**Choosing the biaxial strain in the (0001) plane to tune the density of Ga2SeS (P-6m2)**

Using VASP and rev-vdW-DF2, we sought the biaxial strain in the (0001) plane at which the density of Ga2SeS (P-6m2) comes to 4.604 g/cm³, with a tolerance of 0.010 g/cm³. The calculations are limited to -3.6, -2.4, -1.2 and 0 %.

Starting at -3.6 %, we obtain 4.698 g/cm³. Because stretching a crystal usually lowers its density, a result that is too high points to -2.4 %. That run gives 4.608 g/cm³. The result is within tolerance, which ends the search after two runs.